**Finding the thickness of a film with (010) faces at which Zn2CdHgS4 (Cm) reaches a target band gap**

The exercise asked at which thickness of a film with (010) faces the band gap of Zn2CdHgS4 (Cm) reached 2.417 eV, within 0.040 eV. Calculations with PBEsol in VASP were used to answer it. Calculations were limited to the settings 3.9, 5.9, 7.9 and 9.9 Å.

We began at 7.9 Å and obtained 1.794 eV. The value was too low. Since one run could not tell us the direction, we tried 5.9 Å next and obtained 2.005 eV. Since the last step had not gone far enough, we continued to 3.9 Å, which gave 2.410 eV. With the result inside the tolerance around the target of 2.417 eV, the search finished after three runs.

The runs, in the order in which they were made, were as follows.

| thickness (Å) | band gap (eV) |
|---|---|
| 7.9 | 1.794 |
| 5.9 | 2.005 |
| 3.9 | 2.410 |